Selecting from films with (001) faces by density of states near the Fermi level

Using SIESTA 5.4.2 with PBE, we screen 14 films with (001) faces one by one for a density of states near the Fermi level of 1.24 states/eV per atom within 0.03 states/eV per atom. Earlier calculations give the mean nearest-neighbour distance of each candidate:

\begin{tabular}{lrrr}
\hline
candidate & crystal structure & film & mean nearest-neighbour distance (Å) \\
\hline
W(001) & bcc & 9.6 Å & 2.68 \\
LiNiO2(001) & I4\_1/amd & 8.3 Å & 1.94 \\
LiO2(001) & Pnnm & 3.9 Å & 1.57 \\
NiSi(001) & Pnma & 8.3 Å & 2.30 \\
VO2(001) & P4\_2/mnm & 5.7 Å & 1.79 \\
Co2Pd3(001) & – & 10 Å, Co at the surface & 2.59 \\
Fe5Ni7Cu2(001) & – & 9 Å, Cu at the surface & 2.45 \\
TaW2(001) & Fmmm & 6.7 Å & 2.77 \\
AuPt3(001) & C2/c & 6.9 Å & 2.75 \\
Zr2TiN3(001) & I4/mmm & 6.8 Å & 2.18 \\
VPt2(001) & Immm & 16.9 Å & 2.70 \\
Cu2Pd3(001) & – & 10 Å, Cu at the surface & 2.63 \\
ZrSb(001) & – & 8 Å, Sb at the surface & 2.91 \\
HfN(001) & rock salt & 4.5 Å & 2.26 \\
\hline
\end{tabular}

Earlier results for films with (001) faces show that a larger mean nearest-neighbour distance mostly goes with a higher density of states near the Fermi level, which guides the choice.

1. The calculation begins with AuPt3(001) and yields 1.59 states/eV per atom.
2. The result exceeds the target. Next is Fe5Ni7Cu2(001), with a smaller mean nearest-neighbour distance of 2.45 Å, which yields 1.00 states/eV per atom.
3. From a straight line through the last two points, the target lies at a mean nearest-neighbour distance near 2.57 Å. We calculate Co2Pd3(001) (2.59 Å) and obtain 1.26 states/eV per atom.

The search stops here: this is the crystal sought.